## Selecting one of the crystals of three elements by its effective electron mass

This search goes through 10 crystals of three elements to find an effective electron mass of 0.543 mₑ within 0.020 mₑ. The calculations use PBEsol in GPAW, one candidate at a time.

Earlier calculations provide the band gap for every candidate. The following table collects these values.

```
candidate  structure  band gap (eV)
Al2InAs3        Imm2            1.0
Ge3SnO8         C2/m            1.2
CsSrCl3         Cmcm            5.3
TeH2O3            P1            3.4
ZnCd3Te4        P3m1            0.7
Zn2BeS3         P3m1            2.7
SnSiO4            Cc            3.0
NaLi7Se4       P-43m            2.9
Na2CO3          C2/m            4.0
Mg4As2S        P-6m2            0.6
```

Among crystals of three elements, a larger band gap mostly goes with a larger effective electron mass. This is known from earlier results. We use it to choose the next candidate.

For Na2CO3, the first candidate, the effective electron mass is 0.615 mₑ. The result is above the target. A smaller band gap is chosen next: TeH2O3, with 3.4 eV, which gives 0.858 mₑ. Against expectation, the result for TeH2O3 is further from the target. The band gap gives only a rough guide. Since the value is too high, Ge3SnO8 is taken next for its smaller band gap of 1.2 eV. The result is 0.204 mₑ. A linear estimate from the last two results places the target near a band gap of 2.3 eV. The closest remaining candidate is Zn2BeS3, at 2.7 eV, which gives 0.213 mₑ. This result is too low, so the next candidate should have a larger band gap. It is SnSiO4, with a band gap of 3.0 eV, and gives 0.536 mₑ. This crystal is the one that was sought. Its value matches the target of 0.543 mₑ within the tolerance.